r2SCAN calculations in the unnamed plane-wave code, one candidate at a time, seek a substitution energy of 1.4 eV (within 0.1 eV) among 10 germanium-doped crystals that contain carbon.

The table lists the change in volume per atom of each candidate, as obtained in earlier calculations.

| candidate | crystal structure | defect | change in volume (%) |
|---|---|---|---|
| CdCN2 | R-3m | Ge-doped, cell of 64 atoms | 1.539 |
| Zr2InC | P6_3/mmc | Ge-doped, cell of 32 atoms | −1.239 |
| YC2 | I4/mmm | Ge-doped, cell of 24 atoms | 3.389 |
| VGaC2 | P3m1 | Ge-doped, cell of 32 atoms | −0.954 |
| TiV3Al2C2 | P3m1 | Ge-doped, cell of 32 atoms | −0.281 |
| Si5C | I-4m2 | Ge-doped, cell of 54 atoms | 0.211 |
| Nb2Si3C5 | P3m1 | Ge-doped, cell of 40 atoms | 2.701 |
| SiC | P6_3mc | Ge-doped, cell of 32 atoms | 0.909 |
| Ta2GaC | P6_3/mmc | Ge-doped, cell of 32 atoms | 3.650 |
| Ca3TiBi2C | P-6m2 | Ge-doped, cell of 28 atoms | −1.400 |

Among germanium-doped crystals that contain carbon, those with a larger change in volume per atom have mostly had a higher substitution energy in earlier results, and the choice of candidates follows this. For Ge-doped VGaC2, the first candidate, the substitution energy is −0.4 eV. The result is too low, so Ge-doped SiC follows, with a larger change in volume per atom of 0.909 %. It yields 1.4 eV. The result is within the tolerance, and this crystal is the one sought.